Setting the volume per atom of Zn5CdTe5Se (P3m1) by adjusting the biaxial strain in the (11-20) plane

At what biaxial strain in the (11-20) plane does Zn5CdTe5Se (P3m1) reach a volume per atom of 28.939 Å³, to within 0.040 Å³? Calculations with Stillinger-Weber in LAMMPS answer this. The runs are restricted to 0, +0.8, +1.6 and +2.4 %. No other settings can be used.

We start at 0 %, which gives 28.215 Å³. The current value is too low. It is known that stretching a crystal usually gives it more volume, so +1.6 % is the sensible next step. The run at +1.6 % gives 28.683 Å³. A straight line through the last two runs reaches the target at about +2.48 %. The nearest available setting is +2.4 %, which gives 28.925 Å³. This meets the target of 28.939 Å³ within the tolerance, so no further runs are needed.